This search addresses the pressure at which Al3InN4 (Pm-3m) attains a static permittivity of 31.8 (tolerance 0.5), using VASP 6.6.1 at the LDA level. Calculations were restricted to 0, 3, 6 and 9 GPa.

At 0 GPa, a value of 41.1 is obtained. The value from the first run at an extreme setting was found to be too high, which left settings on one side only. 3 GPa was taken next and gave 37.2. A straight line through the last two runs reaches the target at about 7.2 GPa. The nearest available setting, 6 GPa, gives 34.2. Linear estimation based on the last two runs gives a setting of about 8.4 GPa. The run at 9 GPa, the closest available, results in 31.8. This result is within the tolerance, so the search was concluded.

A complete list of the runs, in order of execution, is provided in the following table.

```
pressure (GPa)  static relative permittivity
0                                       41.1
3                                       37.2
6                                       34.2
9                                       31.8
```